Finding the pressure that gives MgScSe2I (I-4m2) the wanted minimum direct gap

At which pressure does the minimum direct gap of MgScSe2I (I-4m2) come to 1.730 eV, within 0.005 eV? We answer this with calculations using PBEsol in GPAW. Only the settings 0, 1.5, 3, 4.5 and 6 GPa were available for the calculations.

Our first run is at 1.5 GPa, and it comes out at 1.758 eV.
This is too high, but a single point does not show the direction, so we make a second run at 0 GPa. The result is 1.778 eV.
Going by a straight line through the last two runs, the target lies at about 3.6 GPa. So the next run is at 3 GPa, the nearest possible setting, which gives 1.733 eV.
That meets the target: at 3 GPa the value is 1.733 eV, after three runs in total.